LDA calculations in Quantum ESPRESSO are run one candidate at a time to find which of 12 films that contain chlorine has an electron affinity of 2.429 eV, within 0.200 eV. Values of the band gap from earlier calculations are collected below for all candidates.

| candidate | crystal structure | film | band gap (eV) |
|---|---|---|---|
| Zn3Hg3Cl2F10(100) | – | 10 Å, Cl at the surface | 0.42 |
| YClO(101) | P4/nmm | 6.6 Å | 4.30 |
| CsLiGeCl6(111) | – | 11 Å, Li at the surface | 1.76 |
| Cs2TeCl6(111) | Fm-3m | 11.6 Å | 2.40 |
| KAuCl4(100) | I4/mcm | 7.1 Å | 1.60 |
| PbClF(100) | P4/nmm | 8.0 Å | 3.64 |
| CsAgGeCl6(111) | – | 11 Å, Ag at the surface | 1.41 |
| Cs2GeCl6(111) | – | 11 Å, Cs at the surface | 2.10 |
| RbKCl2(110) | P4/mmm | 12.5 Å | 4.82 |
| CsICl2(11-20) | R-3m | 9.0 Å | 1.99 |
| K2ICl(11-20) | R-3m | 4.5 Å | 3.90 |
| Li5Br2Cl3(11-20) | R-3m | 7.2 Å | 4.59 |

For films that contain chlorine, earlier results indicate that the electron affinity is mostly smaller where the band gap is larger, which informs the choice of candidate. Starting with PbClF(100), the electron affinity comes out as 3.192 eV. Too high. Next comes Li5Br2Cl3(11-20), whose band gap is larger at 4.59 eV, and it gives 2.046 eV. A straight line through the last two results puts the target at a band gap of about 4.27 eV. Of those left, YClO(101) comes nearest (4.30 eV), and it gives 2.405 eV. Here the result falls within the tolerance, identifying this crystal as the one looked for.